At which biaxial strain in the (001) plane does the band gap of Al4N3F3 (C2) reach 2.72 eV, to within 0.01 eV? Calculations with PBEsol in VASP answer this. Before these calculations, each structure was relaxed using PBE. The available settings are -2, -1, 0, +1 and +2 %, and no others.

Starting at -2 %, the value comes out at 2.87 eV. Since the first run sat at the edge of the available settings and its value was too high, the remaining settings all lie on one side. Of these, -1 % is tried next and gives 2.84 eV. The last two runs, joined by a straight line, point to about +3.0 %. The run is made at +2 %, the nearest setting, and gives 2.64 eV. Drawing a straight line through the last two results puts the target near +0.8 %. At +1 %, the nearest available, the value is 2.72 eV. The result is within the tolerance. The search is complete after four runs.